LaInO3 (Pnma): choosing the biaxial strain in the (001) plane to reach a target minimum direct gap

This section describes a search: at which biaxial strain in the (001) plane does the minimum direct gap of LaInO3 (Pnma) come to 3.282 eV, within 0.010 eV? The calculations were done with r2SCAN, using VASP. All structures used here were first relaxed with PBE. The choice is limited to -1, 0, +1 and +2 %. Runs at other settings are not possible.

At +2 %, the first calculation gives 3.106 eV.

Since the first run, at the very edge of the range, fell short of the target, the search could only move one way. The run at 0 % followed and returned 3.280 eV.

The result lies within the tolerance, which completes the search after two runs.